To find the biaxial strain in the (0001) plane that gives AlGaIn2O6 (R3) a band gap of 3.86 eV within 0.02 eV, I ran mBJ calculations in VASP. Before these calculations, the structures were relaxed with PBE, a different method. The setup allows runs at -3, -2, -1 and 0 % and at no other settings.

The first run, at 0 %, gives 3.81 eV. With the first run at the limit of the range giving a value that was too low, every remaining setting lies on one side of it. Next in line was -2 %, which gave 4.01 eV.

With the target between the results at -2 % and 0 %, the next setting is -1 %, giving 3.92 eV. The search ends without a setting inside the tolerance. -1 % and 0 % are neighbours, and 3.86 eV falls between their results, yet both miss it. 0 % comes closest with 3.81 eV. Interpolating linearly between the two gives about -0.5 % for 3.86 eV.